At which biaxial strain in the (0001) plane does the band gap of SiC (P3m1) equal 1.81 eV, within 0.01 eV? LDA calculations in VASP are used to answer this. The crystal structures had been relaxed with PBEsol before these calculations. Runs are available at 0, +1.2, +2.4 and +3.6 % and at no intermediate or further settings.

The first calculation is done at 0 % and gives 1.95 eV.

With the first run at the edge of the range giving too high a value, the search could only move in one direction. +2.4 % was therefore used next and gave 1.81 eV.

The result is within the tolerance, which ends the search. In total, two runs were needed.